Which of 8 films that contain tin has a work function of 2.796 eV, within 0.020 eV? We calculate the work function with PBEsol in GPAW, one candidate at a time.

For each candidate, the mean nearest-neighbour distance is already known from earlier calculations. The values are collected in the following table.

```
candidate,crystal structure,film,mean nearest-neighbour distance (Å)
InCuAgSn(11-20),P3m1,6.4 Å,2.6339
CdNiSn2(10-10),–,"7 Å, Sn at the surface",2.5710
CdNiGeSn(10-10),–,"7 Å, Ge at the surface",2.4903
Cu2AgSn(100),Pmn2_1,6.7 Å,2.6788
LiSn2As2(11-20),–,"8 Å, Sn at the surface",2.6640
Si2GeSnC2(11-20),P3m1,7.0 Å,1.9763
Li5Sn2(0001),R-3m,6.6 Å,2.7074
Cu3Sn(100),Pmmn,4.3 Å,2.5932
```

For films that contain tin, earlier results point to an opposite trend: a larger mean nearest-neighbour distance mostly means a smaller work function. That trend guides our choice.

1. The search opens with InCuAgSn(11-20), whose calculated work function is 4.266 eV.
2. Too high. The next candidate should have a larger mean nearest-neighbour distance, so we pick Cu2AgSn(100), with 2.6788 Å, and get 4.644 eV.
3. The result for Cu2AgSn(100) moved away from the target, against the rule of thumb, so mean nearest-neighbour distance is not all that matters. The search goes on. We are too high, which points to a crystal with a larger mean nearest-neighbour distance. With 2.7074 Å, Li5Sn2(0001) fits, and it gives 2.809 eV.

That makes this crystal the one we wanted, and the search is done.